Which of 13 crystals that contain oxygen has a band gap of 3.1 eV, within 0.2 eV? To answer this, the band gap is computed with r2SCAN+rVV10, using VASP, for one candidate at a time. All structures had first been relaxed using r2SCAN, and these calculations start from the relaxed geometries.

The table lists each candidate together with its mean atomic mass, which is already known.

```
candidate     structure  mean atomic mass (u)
SrCaNb2O6          Imm2                 40.95
SnSiO4             Cmmm                 35.13
Rb2NaTi2AgO6         C2                 41.13
Al2O3              R-3c                 20.39
K2CO3              C2/c                 23.03
ZrO2           I4_1/amd                 41.07
SiGeSnO6             P1                 35.05
MgZn3O4              Cc                 35.56
ZrTiGe2O6        P4/mmm                 38.03
ZnSiO3             Imm2                 28.29
MgCdCu2O4            Pm                 40.98
Cu2SiO4           I-42m                 31.31
Sr2CdGeO5          Pmm2                 48.92
```

Earlier results for crystals that contain oxygen indicate that the mean atomic mass and the band gap mostly move in opposite directions. Candidates with a higher mean atomic mass are therefore expected to have a smaller band gap.

The search begins with ZrTiGe2O6, and the calculation gives 1.8 eV.

The value falls short of the target. The next choice is SiGeSnO6, which has a lower mean atomic mass of 35.05 u, and the calculation gives 3.7 eV.

A linear estimate from the last two results suggests a mean atomic mass of roughly 35.99 u. The closest remaining candidate is MgZn3O4 (35.56 u), which yields 1.8 eV.

The result lies below the target, so the search turns to SnSiO4, whose mean atomic mass of 35.13 u is lower. Its calculated value is 2.9 eV.

Since this result is within the tolerance of the target value, the search among the candidates is complete.